# NbIrRu2O8 (Imm2): finding the pressure that gives the wanted lattice parameter a

At which pressure does the lattice parameter a of NbIrRu2O8 (Imm2) come to 6.602 Å, within 0.005 Å? We run MACE-MPA-0 calculations in MACE to find out. At present the workflow accepts just the settings 0, 2.5, 5 and 10 GPa.

We start at 0 GPa and get 6.639 Å. The current value is too high, and pressure usually shortens the lattice parameters. The next run therefore uses 2.5 GPa and returns 6.613 Å. The change goes the right way but does not reach the target yet. A run further on, at 5 GPa, gives 6.589 Å. No setting meets the tolerance. The neighbouring settings 2.5 GPa and 5 GPa bracket 6.602 Å, and 2.5 GPa comes closest with 6.613 Å. Interpolating linearly between them puts the target at about 3.6 GPa.